Finding the pressure that gives BaCa2Ti3O9 (Cmmm) a chosen lattice parameter c

The lattice parameter c of BaCa2Ti3O9 (Cmmm) is to be brought to 3.9066 Å, within 0.0020 Å, by choosing the pressure. MACE-MPA-0 calculations in MACE are used. Calculations are available only at 0, 1.5, 3, 4.5 and 6 GPa.

The first run, at 0 GPa, gives 3.9385 Å.

The last result was too high. In general, pressure usually shortens the lattice parameters. This led to 3 GPa as the next setting, with a result of 3.9165 Å.

A straight line through the last two runs reaches the target at about 4.4 GPa. The nearest available setting is 4.5 GPa. It gives 3.9061 Å.

This is within the tolerance, and the search ended.